The question here is which share of Ga replaced by Al gives GaInN2 (P3m1) a mean nearest-neighbour distance of 1.967 Å, to within 0.002 Å. Calculations with PBEsol, run in Quantum ESPRESSO 7.5, are used to answer it. We can perform runs at 0, 33.3, 66.7 and 100 %, but at no other settings.

At 100 %, the starting point, the calculation gives 1.953 Å. The starting setting was the most extreme one available, and the value it produced was too low. It follows that the answer must lie among the settings on one side only. The next step therefore takes 33.3 %, with the result 1.968 Å. This value satisfies the tolerance, so the protocol stops at this point. Interpolation between the calculated points suggests that 1.967 Å is met exactly at about 37.7 %.